Search for the strain along [001] under uniaxial stress that gives MgO (P4_2/mnm) a target uniaxial stress

At which strain along [001] under uniaxial stress does MgO (P4_2/mnm) have a uniaxial stress of −1.22 GPa? A deviation of up to 0.20 GPa is accepted. The search uses SevenNet-l3i5+D3(BJ) calculations run in SevenNet. Runs are possible only at the following settings: -2, -1, +1 and +2 %.

At −2 %, the first run gives −2.34 GPa. The last result was too low. It follows from physics that more stretching needs more tensile stress. The search accordingly proceeds to +1 %. The run gives 1.06 GPa. A linear estimate from the last two runs gives about −1.0 %. The closest setting available is −1 %. The run there gives −1.13 GPa. This lies within the tolerance. The search ends after three runs.